For NaAgH2O2 (Pma2), we search for the biaxial strain in the (010) plane that brings the density to 4.42 g/cm³, allowing a deviation of 0.01 g/cm³. All runs use PBEsol in VASP 6.6.1. Only the following settings are available for runs: -1.2, 0, +1.2 and +2.4 %.

The first run, at 0 %, gives 4.49 g/cm³. At this stage the value is too high. Physics helps with the next step: stretching a crystal usually lowers its density. We therefore choose +2.4 %, which gives 4.35 g/cm³. The linear estimate from the last two runs is about +1.2 %. The nearest setting we can use is +1.2 %, and it yields 4.42 g/cm³. We have reached the target of 4.42 g/cm³ within the tolerance, which ends the search.

The table below lists every run described above, in the order in which it was carried out.

```
strain (%)	density (g/cm³)
0	4.49
2.4	4.35
1.2	4.42
```